A search among crystals of four elements for a chosen mean nearest-neighbour distance

Which of 14 crystals of four elements has a mean nearest-neighbour distance of 2.0871 Å, within 0.0200 Å? The mean nearest-neighbour distance is calculated for one candidate at a time, with vdW-DF-cx in VASP. Each candidate comes with a known mean atomic mass:

| candidate | structure | mean atomic mass (u) |
|---|---|---|
| MnNiPtRu | Pmmm | 102.45 |
| Al4TeSe2S | P3m1 | 53.19 |
| CoNiPtRu | Pmmm | 103.44 |
| TiGeSeO2 | Pmm2 | 46.29 |
| VGaPb2O6 | P4/mmm | 63.11 |
| Zr2HfNbN4 | P-6m2 | 63.73 |
| Li2PbBiP | P4mm | 92.21 |
| TiSnSeO2 | Pmm2 | 55.51 |
| MnCoRuSi | F-43m | 60.76 |
| AlGa2InSe4 | P3m1 | 74.64 |
| Y2Sc2InN5 | C2/m | 45.26 |
| In4Te2SeS | P3m1 | 103.19 |
| In4TeSe2S | P3m1 | 97.11 |
| GeSb2Te3S | R3m | 104.43 |

A rule from earlier results applies to crystals of four elements. Those with a higher mean atomic mass mostly have a larger mean nearest-neighbour distance. So the mean atomic mass guides the choice.

First up: GeSb2Te3S, with a mean nearest-neighbour distance of 2.8875 Å. The value is above the target. Next is TiGeSeO2, with a lower mean atomic mass of 46.29 u. It gives 2.1005 Å. The result matches 2.0871 Å within the tolerance. The search among the crystals stops here.